## Searching crystals of three elements for a wanted density

The question is which of 9 crystals of three elements has a density of 2.2 g/cm³, within 0.2 g/cm³. It is answered by calculating the density of the candidates one by one, with PBE in the unnamed plane-wave code.

Before the search is started, the mean atomic mass is known for every candidate, as shown below.

| candidate | mean atomic mass (u) |
|---|---|
| Li2AlO2 (P-3m1) | 15 |
| MgZr2O3 (Fmmm) | 42 |
| ZnSn2N2 (Cmmm) | 66 |
| Al2BP3 (P6_3mc) | 26 |
| Mg2CdSe3 (P6_3mc) | 66 |
| Ti2SnTe2 (I4/mmm) | 94 |
| BeCdRe (P4/nmm) | 103 |
| CaPtSe2 (P6_3mc) | 98 |
| ZnSb2O (P6/mmm) | 81 |

Among crystals of three elements, a higher mean atomic mass has mostly been found together with a higher density in earlier results. The search is guided by this rule.

The first candidate is MgZr2O3, for which a density of 3.7 g/cm³ is obtained. This result is too high, so a crystal with a lower mean atomic mass is chosen next: Al2BP3, whose mean atomic mass is 26 u. It gives 2.5 g/cm³. From the last two results, a straight line suggests a mean atomic mass of about 22 u. The candidate closest to this is Li2AlO2, with 15 u, and a value of 2.3 g/cm³ is found. The target, 2.2 g/cm³, is met within the tolerance, so the search ends with this crystal after three runs.